Adjusting biaxial strain in the (0001) plane to reach a target in-plane stress in HfTiC (R3m)

For HfTiC (R3m), the biaxial strain in the (0001) plane is varied until the in-plane stress comes to -1.63 GPa within 0.30 GPa, with each run calculated by MACE-MPA-0 in MACE. The available settings are -1, -0.5, +0.5 and +1 %, and runs at settings in between are not possible.

Starting at -1 %, the calculation gives -3.54 GPa. The value so far is too low. Because more stretching needs more tensile stress, the next run uses +0.5 %, which gives 1.68 GPa.

Following a linear estimate from the last two results, the target lies near -0.45 %, so the next run is at -0.5 %. It gives -1.74 GPa. The search is complete after three runs, since the value meets the tolerance.